The search covers 15 crystals of space group P3m1 that contain selenium and stops at one whose volume per atom is 30.83 Å³, within 0.30 Å³. Calculations use SevenNet-0 in SevenNet 0.13.0, one candidate per run.

For all candidates, the mean atomic mass is known beforehand:

| candidate | mean atomic mass (u) |
|---|---|
| Zn3CdSe4 | 78.05 |
| MgHgTeSe | 107.87 |
| Zn2CdSe2S | 72.20 |
| Zn2HgTe2Se | 110.92 |
| Cd2Hg2SeS3 | 100.14 |
| Mg3HgSe2S2 | 61.95 |
| Hg3TeSeS | 140.07 |
| Zn2HgSeS2 | 79.07 |
| Zn2Cd2TeSe3 | 90.01 |
| MgZnSeS | 50.18 |
| Mg6SeS5 | 32.09 |
| Sn2PbTe2Se | 129.80 |
| MgZn3Se4 | 67.04 |
| Ge2Sn4Te5Se | 111.42 |
| Cd2SnTeSe2 | 104.85 |

Among crystals of space group P3m1 that contain selenium, a higher mean atomic mass mostly goes with a larger volume per atom, according to earlier results. This guides the choice of candidates.

The first candidate is Sn2PbTe2Se, with a volume per atom of 32.02 Å³.

The result is too high, so the next candidate has a lower mean atomic mass: Ge2Sn4Te5Se, with 111.42 u. It gives 30.80 Å³.

This crystal meets the target of 30.83 Å³, found after two runs.